Which of the crystals that contain aluminium reaches the wanted formation energy

Task: among 11 crystals that contain aluminium, find one whose formation energy is -0.8959 eV/atom, within 0.0900 eV/atom. The formation energy comes from LDA calculations in CP2K, done one at a time.

The volume per atom of each candidate is known from earlier calculations:

| candidate | structure | volume per atom (Å³) |
|---|---|---|
| AlGa2InAs4 | I-42m | 23.48 |
| AlIn4Sb4P | P4mm | 25.93 |
| KAl9Co2 | P6/mmm | 16.78 |
| YScAl2O6 | P-3m1 | 10.68 |
| Al2AsP | P2_1/m | 21.80 |
| AlGa4Sb5 | Imm2 | 27.91 |
| AlCuSnO4 | Imma | 10.76 |
| Al2SeO2 | I4/mmm | 12.02 |
| Ti4AlGeC2 | P-6m2 | 12.96 |
| AlB2As3 | P-6m2 | 17.21 |
| Al4GeSb2Te | I-42m | 27.13 |

For crystals that contain aluminium, earlier results show that the formation energy is mostly higher where the volume per atom is larger. This helps in choosing which candidate to try. The search starts with AlB2As3, which gives 0.2760 eV/atom. The value lies above the target, so the next candidate needs a smaller volume per atom. YScAl2O6, with 10.68 Å³, gives -3.6022 eV/atom. A straight line through the last two results puts the target at a volume per atom of about 15.24 Å³. Of the remaining candidates, KAl9Co2 comes nearest, with 16.78 Å³, and gives -0.3373 eV/atom. That is too high, so the next candidate has a smaller volume per atom: Ti4AlGeC2, with 12.96 Å³. It gives -0.8531 eV/atom. That settles it: this is the crystal that was looked for.